Density of Al3In2CuO8 (Cm) as a function of biaxial strain in the (001) plane

The aim is to find the biaxial strain in the (001) plane at which Al3In2CuO8 (Cm) has a density of 5.15 g/cm³, within 0.01 g/cm³. The density is calculated with SevenNet-l3i5 in SevenNet. Calculations are available only at -1.6, -0.8, 0, +0.8 and +1.6 %.

A first calculation at 0 % gives 5.23 g/cm³. It is known that stretching a crystal usually lowers its density. With the value so far too high, the search moves to +1.6 %, which yields 5.15 g/cm³. This meets the target of 5.15 g/cm³ within the tolerance, and no further runs are needed.